Search over thickness of a film with (11-20) faces for a wanted mean nearest-neighbour distance of WMoN2 (P3m1)

The mean nearest-neighbour distance of WMoN2 (P3m1) is to reach 1.9838 Å within 0.0004 Å. The thickness of a film with (11-20) faces needed is found by calculations with MACE-MPA-0 in MACE 0.3.16. Of all settings, only 4.4, 5.8, 7.3 and 8.7 Å can be used for runs.

At 8.7 Å the value is 2.0036 Å. 7.3 Å is tried next, as the first run, made at the outermost setting, came out too high and left settings on one side only. Result: 1.9901 Å. Correct direction but too small a step. Run at 5.8 Å gives 1.9850 Å. Still short of the target after a step the right way. At 4.4 Å, further on, the result is 1.9840 Å. That matches 1.9838 Å within tolerance, and the search stops here, after four runs.